**Screening crystals of space group Cm for a target Young's modulus**

The aim is to find, among 12 crystals of space group Cm, one with a Young's modulus of 294.9 GPa within 20.0 GPa. Candidates are calculated one by one using PET-OMat-S in UPET.

The candidates and their mean nearest-neighbour distance, as found in earlier calculations, are as follows.

| candidate | mean nearest-neighbour distance (Å) |
|---|---|
| HfVSi8C10 | 1.91 |
| AlGa6SbAs6 | 2.50 |
| Ta2Nb2SbAs4P3 | 2.60 |
| FeCo3Ni | 2.48 |
| Al2Sb6PN7 | 2.07 |
| Ca4LiGaAs4 | 2.69 |
| AlW3Mo2N6 | 2.11 |
| Nb3AlC2N2 | 2.16 |
| In5BiSb4 | 2.88 |
| Zn2Cd3Se2S3 | 2.45 |
| CoPt6IrSi8 | 2.39 |
| Ta2W4CN5 | 2.20 |

Earlier results for crystals of space group Cm show that those with a larger mean nearest-neighbour distance mostly have a lower Young's modulus, and this guides the choice of the next candidate. The search starts with Zn2Cd3Se2S3. Its Young's modulus comes out at 56.1 GPa. As the value falls short of the target, a crystal with a smaller mean nearest-neighbour distance is chosen next. This is Al2Sb6PN7, at 2.07 Å, and the result is 76.1 GPa. Too low. The next choice is HfVSi8C10, whose mean nearest-neighbour distance of 1.91 Å is smaller, and it yields 287.1 GPa. This is the crystal the search was looking for, so it ends here.